The aim was to find, among 13 crystals that contain tin, a crystal whose maximum lasting d-shell moment equals 2.02 μB to within 0.08 μB. Each candidate was calculated in turn using PBEsol+DMFT in w2dynamics 1.1.5 on the bands of Quantum ESPRESSO 7.5. The crystal structures used in these calculations had previously been relaxed with r2SCAN. The DMFT results are for the paramagnetic state at 600 K.

The table below gives the maximum instantaneous d-shell moment of every candidate as known from previous calculations.

| candidate | structure | max. instantaneous moment of a d shell (μB) |
|---|---|---|
| TiPdSn | half-Heusler | 1.6 |
| CoSn | NiAs type | 1.4 |
| AlFe6SnC2 | Fm-3m | 1.9 |
| NiAu5Sn6 | R-3 | 0.9 |
| MnAu2Sn | Heusler | 3.9 |
| GaNi4Sn2Sb | I4/mmm | 1.0 |
| Pd3Sn | Cu3Au type | 0.7 |
| HfPdSn | half-Heusler | 0.8 |
| FeSnPb | Ima2 | 2.5 |
| V6AlSn | Pm-3 | 1.9 |
| InNi3Sn2 | P6/mmm | 1.0 |
| NiCuAgSn | Pmmm | 0.9 |
| Ba3Nb2SnO9 | P-3m1 | 1.5 |

For crystals that contain tin, previous calculations indicate that those with a larger maximum instantaneous d-shell moment mostly also have a larger maximum lasting d-shell moment, and the next candidate was chosen on this basis.

1. The initial candidate was GaNi4Sn2Sb, whose maximum lasting d-shell moment came out at 0.09 μB.
2. With the result below the target, the search moved to FeSnPb, whose maximum instantaneous d-shell moment is larger at 2.5 μB, and obtained 2.07 μB.

As the value lies within the tolerance, this is the crystal sought, found after two runs.